Matching a set Debye temperature among crystals that contain sulfur

This search covers 8 crystals that contain sulfur. It seeks a Debye temperature of 244.30 K (tolerance 10.00 K) and calculates it with PET-OMat-S in UPET for one candidate at a time. Earlier calculations give the following mean nearest-neighbour distance for the candidates.

```
candidate   structure  mean nearest-neighbour distance (Å)
GaCdCuS3           Cm                                 2.34
Cd3HgSeS3        P3m1                                 2.59
ZnBe3Se2S2        R3m                                 2.18
Hg4Se3S          P3m1                                 2.67
Zn5CdSe2S4       P3m1                                 2.39
Al8SiCS2N4       Amm2                                 2.02
ZnAlSbS           R3m                                 2.44
Cd4Te2SeS          Cm                                 2.70
```

Among crystals that contain sulfur, a larger mean nearest-neighbour distance has mostly gone with a lower Debye temperature in earlier results, and the choice follows this.

Calculated first, ZnBe3Se2S2 has a Debye temperature of 458.02 K. The result exceeds the target, so the search moves to a larger mean nearest-neighbour distance: ZnAlSbS (2.44 Å) yields 288.99 K. On a straight line through the last two points, the target lies near a mean nearest-neighbour distance of 2.51 Å. Cd3HgSeS3 (2.59 Å) is nearest and yields 194.41 K. After three runs, the search stops without a result. The results so far and the rule behind the search put the mean nearest-neighbour distance of the wanted crystal between 2.44 Å and 2.59 Å. No untried candidate lies in that range. The closest result was ZnAlSbS, with 288.99 K.